To determine the pressure at which KTi2BiO6 (P4/mmm) attains a density of 6.09 g/cm³, within 0.02 g/cm³, a series of PET-OMat-S calculations was carried out in UPET 0.3.1. Calculations are available only at 0, 2.5, 5 and 10 GPa, so the search is confined to these settings.

At 10 GPa, the initial run yields 6.34 g/cm³.

Because pressure raises the density, a result that is too high points to the side of the range where 2.5 GPa lies, and the run at that setting gave 6.10 g/cm³.

This lies within the tolerance, and the search ended there.